**Finding the right biaxial strain in the (0001) plane for a chosen mean nearest-neighbour distance in SnPbSeS (R3m)**

At which biaxial strain in the (0001) plane does the mean nearest-neighbour distance of SnPbSeS (R3m) reach 2.915 Å, give or take 0.002 Å? Calculations with PBEsol in VASP can answer that. Results can be obtained for -1.6, -0.8, 0, +0.8 and +1.6 % and nothing in between.

At 0 %, the first calculation comes out at 2.925 Å.
With the current value too high, we can use a simple physical fact. Stretching a crystal usually moves its atoms apart. Following this, the search moves to −1.6 % and obtains 2.910 Å.
A linear estimate from the last two runs points to about −1.07 %. The nearest setting we can use is −0.8 %, and it gives 2.918 Å.
The search ends without a match. Settings −1.6 % and −0.8 % sit next to each other and bracket the target of 2.915 Å, but both results miss it by more than the tolerance. Of the two, −0.8 % comes closer, with 2.918 Å. Drawing a straight line between them puts the target at roughly −1.10 %.

The following table gathers the runs from start to finish, in the order they were made.

```
strain (%)  mean nearest-neighbour distance (Å)
0                                         2.925
−1.6                                      2.910
−0.8                                      2.918
```